Choice of pressure for a target minimum direct gap of SiC (wurtzite)

For SiC (wurtzite), the pressure giving a minimum direct gap of 5.07 eV (within 0.01 eV) is determined by G0W0@PBE calculations in ABINIT. All structures had been relaxed with PBEsol before these calculations. Results can be obtained for 0, 5, 10, 15 and 20 GPa, but not for intermediate or other settings.

The first run, at 0 GPa, gives 4.93 eV. With the value of the first run too low at the extreme setting, the search can proceed in one direction only. It continues with 10 GPa, giving 5.04 eV. A straight line through the two latest results meets the target near 12.7 GPa, so 15 GPa is run next. It gives 5.09 eV. The target of 5.07 eV lies between the results for 10 GPa and 15 GPa, which are neighbouring settings, yet neither result is within tolerance. The search ends without a match. The nearest result, 5.09 eV, comes from 15 GPa. Linear interpolation places the target at about 13.0 GPa.

All runs described above, in the order performed:

| pressure (GPa) | minimum direct gap (eV) |
|---|---|
| 0 | 4.93 |
| 10 | 5.04 |
| 15 | 5.09 |